At which biaxial strain in the (0001) plane does the volume per atom of MoS2 (P6_3/mmc) reach 16.53 Å³, within 0.07 Å³? Calculations with PET-MAD-S 1.6+D3(BJ) in UPET 0.3.1 answer this. A run can be set up at -4.5, -3, -1.5 and 0 %, but not at any other setting.

The first setting is 0 %, and it gives 17.86 Å³. So far the result is too high. It is known that stretching a crystal usually gives it more volume. This points to -1.5 % as the next setting, which gives 17.39 Å³. By a linear estimate from the last two runs, the target lies at about -4.2 %. The next run uses the nearest setting, -4.5 %, and gives 16.55 Å³. That meets the target within the tolerance, so the search finishes with three runs.

All runs are collected here in the order they were carried out.

| strain (%) | volume per atom (Å³) |
|---|---|
| 0 | 17.86 |
| -1.5 | 17.39 |
| -4.5 | 16.55 |